## GaInP2 (P3m1): solving for the biaxial strain in the (0001) plane that yields a given band gap

At what biaxial strain in the (0001) plane does GaInP2 (P3m1) reach a band gap of 0.948 eV, to within 0.030 eV? To find out, we run r2SCAN-L calculations in VASP 6.6.1 at several settings. The geometries going into these calculations come from a prior relaxation with HSE06. Only the following settings are available for runs: -3, -1.5, 0, +1.5 and +3 %.

We start at 0 % and get 0.779 eV. Since the result falls short and a single run shows no direction, we check −3 % as well. There the value is 0.992 eV.

We now know the target falls between −3 % and 0 %. At −1.5 %, between the two, we get 0.929 eV. Since the value is within the tolerance, the workflow stops at this point. Interpolated between runs, the setting for exactly 0.948 eV comes to about −1.95 %.